Goal: among 8 crystals with the rock-salt structure that contain carbon, one with a Fermi velocity of 5.81 ×10⁵ m/s, within 0.10 ×10⁵ m/s. I run PBEsol in Elk on the candidates one after the other. Before these runs, the structures were relaxed with PBE. I list the known mean atomic mass of every candidate here:

<table>
<tr><th>candidate</th><th>mean atomic mass (u)</th></tr>
<tr><td>SnC</td><td>65</td></tr>
<tr><td>TaC</td><td>96</td></tr>
<tr><td>VC</td><td>31</td></tr>
<tr><td>PdC</td><td>59</td></tr>
<tr><td>ZrC</td><td>52</td></tr>
<tr><td>NbC</td><td>52</td></tr>
<tr><td>SiC</td><td>20</td></tr>
<tr><td>TiC</td><td>30</td></tr>
</table>

Previous results for crystals with the rock-salt structure that contain carbon link a higher mean atomic mass with a higher Fermi velocity in most cases, and I choose the next candidate with that in mind.

Candidate 1 is SiC. Result: 5.08 ×10⁵ m/s.

That falls short, so I went to a higher mean atomic mass with VC (31 u): 4.68 ×10⁵ m/s.

Against the rule of thumb, VC took the result further from the target, which shows the mean atomic mass is not all that matters. To bring the value up I chose ZrC, whose mean atomic mass of 52 u is higher. Its result is 5.54 ×10⁵ m/s.

A straight line through the last two results puts the target at a mean atomic mass of about 59 u. Among those left, PdC comes nearest (59 u), and it gives 5.81 ×10⁵ m/s.

This is within tolerance, so the search ends here after four runs.